Finding the share of In replaced by Al that gives ScInN2 (Cm) a target lattice parameter a

We look for the share of In replaced by Al at which ScInN2 (Cm) has a lattice parameter a of 16.2886 Å, within 0.0500 Å, using PBEsol calculations in GPAW 26.7.0. Calculations are available only at the following settings: 0, 33.3, 66.7 and 100 %.

At 66.7 %, the result is 15.9800 Å. Since the result is too low and one run cannot tell the direction, a second run follows at 33.3 %. It gives 16.3184 Å. This meets the target: at 33.3 % the value is 16.3184 Å, after two runs.